At which biaxial strain in the (001) plane does the density of HfTi2WSi4 (Pm) reach 8.099 g/cm³, within 0.020 g/cm³? We answer this with PBEsol calculations in VASP. Our setup supports runs at -3, -1.5, 0, +1.5 and +3 % only.

We start at +1.5 % and obtain 7.847 g/cm³.

Because stretching a crystal usually lowers its density, a result that is too low points to 0 % as the next setting. That run gives 7.971 g/cm³.

A straight line through the two latest results meets the target near -1.5 %, so the next run uses -1.5 % and returns 8.091 g/cm³.

With the result inside the tolerance around the target of 8.099 g/cm³, the search finishes after three runs.

The table below gives each run in turn, in the order in which it was made.

```
strain (%)  density (g/cm³)
1.5                   7.847
0                     7.971
-1.5                  8.091
```